### Looking through crystals that contain magnesium for a target band gap

I looked for a crystal with a band gap of 0.72 eV, within 0.10 eV, among 12 crystals that contain magnesium, working through them one at a time with PBE+D3(BJ) in CP2K.

The following table gives the volume per atom of all the candidates, as found in earlier calculations.

```
candidate    structure  volume per atom (Å³)
Mg3TeSe2         P-3m1                 22.32
Mg5Ge3H         I4/mcm                 17.90
MgInTe2I          P2/m                 33.22
Mg2As2O7          C2/m                 12.21
MgZnO2            P3m1                 12.16
MgGeAs2          I-42d                 24.81
MgZn2Cd2Te5        R3m                 31.97
BaMgCdTeO6       F-43m                 13.05
Mg2SO           P4/mmm                 13.87
MgAlSe2I          P2/m                 27.21
MgAg2GeS4          I-4                 22.24
Mg3ZnO4         P4/mmm                  9.64
```

Earlier results for crystals that contain magnesium show that those with a larger volume per atom mostly have a smaller band gap, and I used this to guide the choice.

The search began with MgInTe2I, at 0.00 eV. This was too low, which called for a smaller volume per atom. I chose MgAlSe2I at 27.21 Å³, and the result was 0.95 eV. Being too high, the result pointed to a crystal with a larger volume per atom. That was MgZn2Cd2Te5, at 31.97 Å³, with a result of 0.78 eV. That makes this crystal the one being looked for, and the search stops here.